## Finding the strain along [1-100] under uniaxial stress that gives Ru4Si3Ge (R3) a chosen transverse strain

At which strain along [1-100] under uniaxial stress does the transverse strain of Ru4Si3Ge (R3) reach −0.498 %, within 0.070 %? Calculations with PBEsol in VASP 6.6.1 answer this. Runs are possible at -2.4, -1.2, +1.2 and +2.4 %, and not at any setting in between.

The result of the first run, at −1.2 %, is 0.356 %. Here the value is too high, and a crystal that is stretched in one direction usually shrinks across it. This points to +1.2 % as the next setting, which yields −0.343 %. The value moved toward the target without reaching it. Going further, to +2.4 %, gives −0.669 %. Neither of the adjacent settings +1.2 % and +2.4 % gives a result within the tolerance, although the target of −0.498 % lies between them. The nearer one is +1.2 %, with −0.343 %. If the result varied linearly between them, the target would be reached at about +1.8 %.